Looking for the biaxial strain in the (110) plane that puts the mean nearest-neighbour distance of Nb6PdPt (P4/mmm) at 2.806 Å to within 0.001 Å, using PET-OMAD-S calculations in UPET 0.3.1. The available settings are limited to -1, -0.5, 0, +0.5 and +1 %, and the answer must be sought among these.

The first run, at +0.5 %, gives 2.801 Å. With the value too low and knowing that stretching a crystal usually moves its atoms apart, we step over to +1 %. That run gives 2.806 Å. That matches 2.806 Å within the tolerance. Search finished.